The goal is a crystal with an effective hole mass of 0.255 mₑ, within 0.040 mₑ. The candidates are 12 crystals of four elements. We compute them one after another with PBEsol in the unnamed code. Previous calculations provide the minimum direct gap for all candidates. The table below collects them.

```json
[
  {"candidate": "Be2SiSnP4", "structure": "I-4", "minimum direct gap (eV)": 1.1},
  {"candidate": "KLaZnH6", "structure": "P3m1", "minimum direct gap (eV)": 1.5},
  {"candidate": "LaScIn2O6", "structure": "P-6m2", "minimum direct gap (eV)": 1.5},
  {"candidate": "MgAl4As4Se", "structure": "R3m", "minimum direct gap (eV)": 1.6},
  {"candidate": "Al4SbAs2P", "structure": "Cm", "minimum direct gap (eV)": 0.9},
  {"candidate": "MgZnAsF", "structure": "P3m1", "minimum direct gap (eV)": 1.1},
  {"candidate": "Mg2TaSb3O12", "structure": "Cmm2", "minimum direct gap (eV)": 1.9},
  {"candidate": "CaZrAl2O6", "structure": "P4/mmm", "minimum direct gap (eV)": 2.4},
  {"candidate": "Y2GaInO6", "structure": "P-6m2", "minimum direct gap (eV)": 2.6},
  {"candidate": "YScCO", "structure": "P6_3mc", "minimum direct gap (eV)": 1.2},
  {"candidate": "Cu2B2SeS3", "structure": "C2", "minimum direct gap (eV)": 1.5},
  {"candidate": "GaInCdTe4", "structure": "I-4", "minimum direct gap (eV)": 0.9}
]
```

In earlier results for crystals of four elements, a larger minimum direct gap usually accompanies a larger effective hole mass. Candidates are chosen with this in mind.

We compute Mg2TaSb3O12 first and obtain 1.565 mₑ.

The result is too high. We therefore pick a crystal with a smaller minimum direct gap: Al4SbAs2P, at 0.9 eV. It gives 0.242 mₑ.

The target, 0.255 mₑ, is thus met by this crystal. In total the search took two runs.